A search was made among 13 crystals of two elements for a volume per atom of 16.5 Å³, within 1.0 Å³, with each candidate calculated in turn using PBE in VASP 6.6.1. For all candidates, the mean atomic mass was available beforehand. The values are listed below.

| candidate | mean atomic mass (u) |
|---|---|
| TaBr5 (I4/mmm) | 97 |
| ZrSi2 (P4/mmm) | 49 |
| BaSr2 (P6_3/mmc) | 104 |
| NiSb (CsCl type) | 90 |
| BAs (I4_1md) | 43 |
| Al3Ru4 (R-3m) | 69 |
| PtTe2 (CdI2 type) | 150 |
| TaBe (Fd-3m) | 95 |
| B3As2 (P4mm) | 36 |
| RhH6 (F-43m) | 16 |
| AlN (Pm) | 20 |
| PbH6 (Im-3m) | 30 |
| SiC (P4_2/ncm) | 20 |

Among crystals of two elements, a higher mean atomic mass had been found mostly to go with a larger volume per atom in earlier results. The search made use of this trend.

The search began with AlN, which gave a volume per atom of 11.8 Å³. As the value fell short of the target, the next candidate was PbH6, whose mean atomic mass was higher at 30 u. The result was 7.0 Å³. The outcome for PbH6 did not follow the rule of thumb, showing that the mean atomic mass was only a partial guide, and the search continued. Being too low, the result led to the choice of Al3Ru4, a crystal with a higher mean atomic mass of 69 u, which yielded 13.7 Å³. A linear estimate based on the last two results gave a mean atomic mass of about 85 u. The candidate NiSb, with 90 u, was closest and resulted in 17.4 Å³. The search concluded with NiSb, whose value of 17.4 Å³ met the target.